Calculations with GFN1-xTB in tblite are used to determine the strain along [0001] under uniaxial stress at which the volume per atom of Ti9Nb (P-6m2) comes to 17.062 Å³, within a tolerance of 0.020 Å³. The settings available for the runs are limited to -3, -1.5, 0, +1.5 and +3 %.

Starting at +1.5 %, we obtain 17.301 Å³. The result up to this point is too high. It is known that stretching a crystal usually gives it more volume, so the setting has to be shifted accordingly, and with -1.5 % the calculation gives 17.057 Å³. That is within the tolerance around the target of 17.062 Å³, which brings the search to an end. An interpolation between the runs places the setting for exactly 17.062 Å³ at about -1.44 %.